**Screening films that contain nitrogen for a specified band gap**

Which of 10 films that contain nitrogen has a band gap of 0.98 eV, within 0.10 eV? We calculate the band gap with r2SCAN in VASP 6.6.1, one candidate at a time.

The starting point is the mean nearest-neighbour distance of each candidate, which earlier calculations supply as follows.

| candidate | crystal structure | film | mean nearest-neighbour distance (Å) |
|---|---|---|---|
| Ga2AsN(11-20) | P3m1 | 3.6 Å | 1.981 |
| HfTi3N2(010) | Amm2 | 6.9 Å | 2.063 |
| MgSiN2(010) | Pna2_1 | 16.2 Å | 1.800 |
| KNO3(11-20) | R3m | 11.0 Å | 1.559 |
| SiN2(110) | Pa-3 | 9.4 Å | 1.599 |
| TiNbN2(001) | I4_1/amd | 6.4 Å | 2.083 |
| LaNiBN(100) | P4/nmm | 3.7 Å | 1.826 |
| Ta2W2CN3(100) | Imm2 | 7.3 Å | 2.122 |
| TiAlN2(11-20) | R-3m | 5.8 Å | 1.962 |
| Ge3N4(0001) | P6_3/m | 7.7 Å | 1.794 |

The choice of the next candidate follows a trend seen in earlier results for films that contain nitrogen: a larger mean nearest-neighbour distance mostly comes with a smaller band gap.

1. We take TiNbN2(001) first and obtain a band gap of 0.00 eV.
2. This result is too low, so we turn to a crystal with a smaller mean nearest-neighbour distance: TiAlN2(11-20), whose mean nearest-neighbour distance is 1.962 Å. It gives 0.00 eV.
3. Too low a value calls for a smaller mean nearest-neighbour distance. With 1.826 Å, LaNiBN(100) fits, and its calculation yields 0.00 eV.
4. We are below the target and move to SiN2(110), whose mean nearest-neighbour distance of 1.599 Å is smaller. This gives 1.02 eV.

This crystal matches the target 0.98 eV and ends the search after four runs.